The task is to find, among 11 crystals of three elements, one with a volume per atom of 18.8 Å³, give or take 0.5 Å³. Each candidate is calculated in turn with PBE in VASP. Each candidate comes with a known mean atomic mass:

| candidate | mean atomic mass (u) |
|---|---|
| Ga2Cd3O (P3m1) | 82.11 |
| Fe3CoGe4 (C2/m) | 64.62 |
| SrOs4As12 (Im-3) | 102.80 |
| GaSb5P (F-43m) | 101.36 |
| GdAu2H (P4/mmm) | 138.05 |
| Zn2SeS (P4/mmm) | 60.45 |
| TaMo2C3 (I4mm) | 68.15 |
| AlGa2N2 (P4/mmm) | 38.89 |
| DyMgF (P4mm) | 68.60 |
| Zr3MoF (Pm-3m) | 77.72 |
| Nb2SiO2 (P4/mbm) | 49.18 |

Past calculations on crystals of three elements point to a trend. A higher mean atomic mass mostly comes with a larger volume per atom. This guides the choice of candidates.

The first candidate is Nb2SiO2. Its volume per atom comes out at 11.7 Å³.

The result falls short. We turn to a crystal with a higher mean atomic mass: Ga2Cd3O, at 82.11 u. Its result is 21.3 Å³.

Following a straight line through the last two points leads to a mean atomic mass of about 73.53 u. Among the remaining crystals, Zr3MoF is closest, at 77.72 u. It yields 25.6 Å³.

The result for Zr3MoF moved away from the target, against the rule of thumb. So the mean atomic mass is not all that counts. The search goes on. Since the value is too high, we move to a lower mean atomic mass. The candidate is Zn2SeS (60.45 u), which gives 19.2 Å³.

This crystal is the one the search was looking for.